Which thickness of a film with (11-20) faces gives MoC (WC type) the density of states near the Fermi level I wanted

Here the goal is a density of states near the Fermi level of 0.473 states/eV per atom for MoC (WC type), to within 0.001 states/eV per atom, by adjusting the thickness of a film with (11-20) faces. I did the calculations with PBE in GPAW. Runs are only possible at 4.4, 5.8, 7.3 and 8.7 Å, so I'll stick to those.

First I tried 7.3 Å. That gives 0.475 states/eV per atom. This is above the target, but one run isn't enough to know where to go, so the second run was at 4.4 Å, giving 0.673 states/eV per atom. Wrong direction. Going to 8.7 Å, on the other side, gives 0.473 states/eV per atom. Since this is within the tolerance, I ended the search here.